Search over strain along [11-20] under uniaxial stress for a wanted density in Pb5Te4Se (R-3m)

At which strain along [11-20] under uniaxial stress does the density of Pb5Te4Se (R-3m) reach 8.762 g/cm³, within 0.008 g/cm³? Answered by LDA calculations in CP2K. The settings are limited to -4.5, -3, -1.5 and 0 %.

Run 1, at 0 %, gives 8.707 g/cm³.
So far the value is too low. It is known that stretching a crystal usually lowers its density, so the next run uses -3 % and gives 8.808 g/cm³.
A straight line through the last two runs reaches the target near -1.6 %. The nearest available setting is -1.5 %, which gives 8.757 g/cm³.
This meets the target: -1.5 %, with 8.757 g/cm³, after three runs.